# Zr2TiGeO8 (Cm): finding the biaxial strain in the (100) plane that gives the wanted volume per atom

This page records a search for the biaxial strain in the (100) plane that brings the volume per atom of Zr2TiGeO8 (Cm) to 13.22 Å³ (tolerance 0.02 Å³), using PET-OMAD-S in UPET 0.3.1. Runs are possible at 0, +1, +2 and +3 % and at no other settings.

Starting at 0 %, I get 13.07 Å³.

The result so far is too low. Since stretching a crystal usually gives it more volume, I moved to +1 %, which gives 13.21 Å³. That is close enough to 13.22 Å³, so I ended the search here.